# A worked search: matching a target electron affinity among sheets that contain bromine

The task is to pick, from 11 sheets that contain bromine, the one whose electron affinity is 2.771 eV within 0.080 eV. We work through the candidates one by one, using PBEsol+D3(BJ) in GPAW. The structures used here were relaxed beforehand with PBE+D3(BJ), another method. From earlier calculations, we already know the band gap of each candidate. They are listed here.

| candidate | form | band gap (eV) |
|---|---|---|
| Mg2BrCl3 | 2 layers | 5.4 |
| MgGeBr6 | single layer | 1.5 |
| Cd3HgBr3Cl5 | single layer | 2.7 |
| MgZnBr4 | 3 layers | 3.3 |
| CaHBr | 2 layers | 4.1 |
| Bi2BrClO2 | single layer | 2.4 |
| LiBiBr4 | 2 layers | 2.4 |
| SbBr3 | 2 layers | 2.3 |
| LiBiBr2Cl2 | 5 layers | 2.5 |
| AlBr3 | 2 layers | 3.8 |
| GaCuBr4 | 3 layers | 0.2 |

When we look at earlier results for sheets that contain bromine, a larger band gap tends to go with a smaller electron affinity. That gives us a sensible way to choose.

Starting with GaCuBr4, we get an electron affinity of 4.705 eV. To bring the value down toward the target, we try Cd3HgBr3Cl5, with a larger band gap of 2.7 eV. The result is 4.675 eV. We are above the target, so we go to Mg2BrCl3, whose band gap of 5.4 eV is larger. This gives 2.712 eV. This is within the tolerance of the target, so this crystal is the one we were looking for.